The question here is the biaxial strain in the (110) plane at which the band gap of BN (zinc blende) comes to 5.75 eV, within 0.02 eV. It is answered by calculations with HSE06@PBE in GPAW. The crystal structures had been relaxed beforehand with PBEsol. Calculations can be done at -3, -2, -1 and 0 % and at no other setting.

The first value, obtained at -3 %, is 5.48 eV. A value that is too low at the outermost setting leaves a single direction open. The search therefore continues with -2 % and obtains 5.63 eV. A straight line through the two latest results crosses the target near -1.2 %. The closest available setting is -1 %, and it yields 5.76 eV. This agrees with 5.75 eV to within the tolerance, and the search is complete.